# Effective hole mass as a selection criterion within crystals that contain oxygen

We searched 12 crystals that contain oxygen for one with an effective hole mass of 0.7 mₑ, to within 0.1 mₑ. Candidates were calculated one after the other with r2SCAN+D4 in VASP 6.6.1. The geometries entering these calculations come from a prior relaxation with r2SCAN.

From earlier calculations, the band gap of each candidate is known. We list these values here.

\begin{tabular}{lr}
\hline
candidate & band gap (eV) \\
\hline
AlInCu2O4 (P2/m) & 1.400 \\
SrZnO2 (Pnma) & 2.780 \\
Ca5ZnO6 (P-6m2) & 2.749 \\
Mg5ZnO6 (P-6m2) & 3.270 \\
Ba2Bi2O5 (P2\_1/c) & 2.303 \\
SrCaC2O6 (Pmc2\_1) & 5.466 \\
SrCu2O2 (I4\_1/amd) & 2.137 \\
Mg3Zn2CdO6 (P3m1) & 1.419 \\
SrBeO2 (Cmcm) & 4.145 \\
Al2SiO5 (P-1) & 6.638 \\
SrHgO2 (Pnma) & 0.795 \\
BaCu2O2 (I4\_1/amd) & 1.653 \\
\hline
\end{tabular}

For crystals that contain oxygen, earlier results indicate that the effective hole mass is mostly larger where the band gap is larger. The choice of candidates follows this trend.

For the first candidate, Mg5ZnO6, the calculation yields an effective hole mass of 2.9 mₑ. Too high a value calls for a smaller band gap. The next candidate is SrHgO2, at 0.795 eV, and it gives 0.7 mₑ. With 0.7 mₑ, the result for SrHgO2 is within the tolerance, and the search ends after two runs.